The question is at which biaxial strain in its plane the minimum direct gap of WS2 (single layer) reaches 2.27 eV, within 0.02 eV. Calculations with HSE06 in Quantum ESPRESSO answer it. The crystal structures had been relaxed with PBEsol before these calculations. Runs are available only at -1, -0.5, 0, +0.5 and +1 %.

The first run, at 0 %, gives 2.42 eV.

The value is too high. The direction is not yet known. A second run at -1 % gives 2.58 eV.

By a linear estimate from the last two runs, the target lies at about +0.94 %. The next run is at +1 %, the closest setting. It gives 2.26 eV.

This meets the target of 2.27 eV within the tolerance. The search is complete.